**Searching films with (11-20) faces for a wanted surface energy**

Let's search 11 films with (11-20) faces for one whose surface energy comes to 0.512 J/m², within 0.100 J/m², calculating one candidate at a time with PBEsol in Quantum ESPRESSO.

From earlier calculations we already know the mean nearest-neighbour distance of each candidate:

| candidate | crystal structure | film | mean nearest-neighbour distance (Å) |
|---|---|---|---|
| HfWN2(11-20) | P-6m2 | 8.8 Å | 2.1122 |
| NbCu(11-20) | NiAs type | 4.0 Å | 2.4348 |
| TaMoCN(11-20) | P3m1 | 4.4 Å | 2.0870 |
| Hf4Al2CN(11-20) | P-3m1 | 4.8 Å | 2.2948 |
| K4ZnAs2(11-20) | R-3m | 8.5 Å | 2.8215 |
| TiB2(11-20) | P6/mmm | 9.1 Å | 1.9252 |
| Zn2SeS(11-20) | R3m | 5.8 Å | 2.3011 |
| GeTe(11-20) | R3m | 6.2 Å | 2.6724 |
| PdS(11-20) | NiAs type | 9.0 Å | 2.4160 |
| Cd3HgTe3Se(11-20) | R3m | 6.8 Å | 2.7152 |
| TaNbC2(11-20) | R-3m | 6.3 Å | 2.1196 |

Because earlier results for films with (11-20) faces show a larger mean nearest-neighbour distance mostly paired with a lower surface energy, the mean nearest-neighbour distance guides which candidate to try. Our first calculation is for NbCu(11-20), which comes to 1.574 J/m². The result exceeds the target, and the search turns to a larger mean nearest-neighbour distance. The choice is Cd3HgTe3Se(11-20), at 2.7152 Å, which yields 0.262 J/m². Drawing a straight line through these two points, the target falls near a mean nearest-neighbour distance of 2.6618 Å. Closest among the remaining crystals is GeTe(11-20) (2.6724 Å), which gives 0.459 J/m². So this is the crystal we were looking for.